**Search for the pressure that gives MgZn3Cd2O6 (Cm) a target mean nearest-neighbour distance**

Sought: the pressure at which the mean nearest-neighbour distance of MgZn3Cd2O6 (Cm) reaches 1.9637 Å, within 0.0030 Å. This is answered by calculations with PBEsol in VASP. Runs are restricted to the settings 0, 5, 10 and 15 GPa.

The first run is made at 0 GPa. Result: 2.0075 Å.

So far the result is too high. It is known that pressure usually brings the atoms closer together. The next setting was therefore 10 GPa, which gave 1.9626 Å.

This is within the tolerance of the target, and the search ends.

For exactly 1.9637 Å, interpolation gives about 9.76 GPa.